### Adjusting the thickness of a film with (10-10) faces to give MgSe (wurtzite) a chosen electron affinity

Here I looked for the thickness of a film with (10-10) faces that gives MgSe (wurtzite) an electron affinity of 3.492 eV, allowing a deviation of 0.005 eV. All runs used PBE+D3(BJ) in GPAW 26.7.0. The structures were not relaxed with the same method. That step had been done with PBEsol beforehand. One thing to be aware of is that the setting cannot be varied freely. Runs are possible at 7.3, 11, 14.6 and 18.3 Å and at no other values.

Starting at 18.3 Å, the value is 3.586 eV. Starting at an extreme setting has a useful consequence here: the value was too high, so every remaining candidate lies on the same side. The next run used 11 Å and returned 3.544 eV. Still not there, although the change went the right way. The next setting is 7.3 Å, further on, and it gives 3.495 eV. This one is on target. With 7.3 Å, the value comes out at 3.495 eV, after three runs in total.

So you can follow the steps, I have put all the runs in a table in the order they were made.

| thickness (Å) | electron affinity (eV) |
|---|---|
| 18.3 | 3.586 |
| 11 | 3.544 |
| 7.3 | 3.495 |